### Search among crystals of space group I-42d for a target effective electron mass

This section looks for an effective electron mass of 0.218 mₑ among 10 crystals of space group I-42d, with a tolerance of 0.010 mₑ. Calculations use rev-vdW-DF2 in CP2K 2026.2 and are done one by one. The following table gives the band gap of every candidate. The values come from earlier calculations.

```
candidate  band gap (eV)
LiGaS2             2.750
SiS2               2.820
LiBS2              2.373
InBN2              1.749
GeO2               3.466
LiGaSe2            1.868
ScInN2             1.773
AuBS2              1.318
AlAgTe2            1.021
SiTe2              0.697
```

For crystals of space group I-42d, a larger band gap mostly goes with a larger effective electron mass. The choice of candidate follows this.

We start with LiBS2, which gives 0.421 mₑ.

The value is above the target, so we pick a smaller band gap. AlAgTe2 has 1.021 eV and gives 0.100 mₑ.

From a straight line through the last two points, the target lies near a band gap of 1.518 eV. We take AuBS2, at 1.318 eV, and get 0.213 mₑ.

With 0.213 mₑ, AuBS2 meets the target of 0.218 mₑ. This took three runs.